This section describes a search among 14 crystals that contain selenium for a maximum zone-centre phonon frequency without LO shift of 189.7 cm⁻¹, within a tolerance of 7.0 cm⁻¹. Each candidate was calculated in turn with PBE as implemented in CP2K. Before the search, the mean atomic mass of each candidate was already available. It is listed below.

| candidate | structure | mean atomic mass (u) |
|---|---|---|
| Pb2SeS | Pmm2 | 131.4 |
| CdPbTeSe | R3m | 131.5 |
| TiZnCu2Se4 | I-42m | 69.5 |
| LiAuSe | P4/mmm | 94.3 |
| CdPbSeS | P3m1 | 107.7 |
| Zn3SeS2 | I-4m2 | 56.5 |
| CrAgSe2 | R3m | 79.5 |
| ZrHfSi2Se8 | I-4m2 | 79.8 |
| CdSnSeS | P4/mmm | 85.5 |
| ZrSeO | half-Heusler | 62.1 |
| CdSe | zinc blende | 95.7 |
| ZrSe2 | fluorite | 83.1 |
| BaAg2Se2 | I4/mmm | 102.2 |
| HfSe2 | P4_2/nmc | 112.1 |

Among crystals that contain selenium, a higher mean atomic mass mostly goes with a lower maximum zone-centre phonon frequency without LO shift, according to earlier results. This guides which candidate to try next.

The search begins with LiAuSe. Its maximum zone-centre phonon frequency without LO shift is 265.1 cm⁻¹. This is too high, so the next candidate should have a higher mean atomic mass. We chose HfSe2, with a mean atomic mass of 112.1 u, which gives 228.1 cm⁻¹. From the last two results, a straight line suggests a mean atomic mass of about 130.6 u. The nearest candidate still available is Pb2SeS, with 131.4 u, and its result is 105.1 cm⁻¹. The search did not yield a suitable crystal for the target of 189.7 cm⁻¹. Based on the values obtained and the rule used to choose candidates, such a crystal should have a mean atomic mass between 112.1 u and 131.4 u. There is no untried candidate in this range. The nearest value was that of HfSe2, 228.1 cm⁻¹.